Search for a target band gap among crystals that contain tin

The question is which of 11 crystals that contain tin has a band gap of 3.91 eV, within 0.10 eV. The band gap is calculated for one candidate at a time with PBE in VASP.

The formation energy of each candidate is known from earlier calculations and is listed below.

```
candidate            formation energy (eV/atom)
GeSn2Pb4C (Pm)                            0.402
Ca2ZrSnO6 (I4/m)                         −2.735
Si10Ge5Sn (P1)                            0.055
CdSnO2 (P4/mmm)                          −0.911
Hf3SnO8 (P-4m2)                          −3.006
MgSnSeS (R3m)                            −0.814
Si9Sn (I-4m2)                             0.063
ZrSn2 (Fddd)                             −0.427
Zn3SnO4 (P3m1)                           −1.270
ScSnSbS4 (I-4m2)                         −0.766
Cs2Sn2Br3Cl3 (P4mm)                      −1.398
```

Earlier results show a trend for crystals that contain tin: those with a higher formation energy mostly have a smaller band gap. Candidates are chosen with this in mind.

Beginning with ScSnSbS4, the calculation yields a band gap of 0.00 eV. To bring the result up, a candidate with a lower formation energy is needed. The next calculation is for Ca2ZrSnO6, with a formation energy of −2.735 eV/atom, and gives 3.98 eV. This satisfies the tolerance, so the crystal is the one sought. The search required two runs in total.